This search looks for the pressure at which CdHgPBr (Pmm2) has a band gap of 1.33 eV, within 0.02 eV. Each run uses PBE+SOC in VASP. The structures used here come from an earlier relaxation with PBEsol. Runs are available only at 0, 2, 4, 6 and 8 GPa.

Starting at 0 GPa, the calculation gives 0.98 eV. The starting setting was the most extreme one available. Its value fell short of the target. Settings on the far side do not exist, so the search moved the other way. With 4 GPa, the value is 1.24 eV. A straight line through the last two runs reaches the target at about 5.4 GPa. The nearest available setting is 6 GPa. It gives 1.32 eV. This value lies close enough to the target of 1.33 eV. The search is complete.

The following table gives every run from the text above. The rows follow the order of the runs.

```
pressure (GPa)  band gap (eV)
0                        0.98
4                        1.24
6                        1.32
```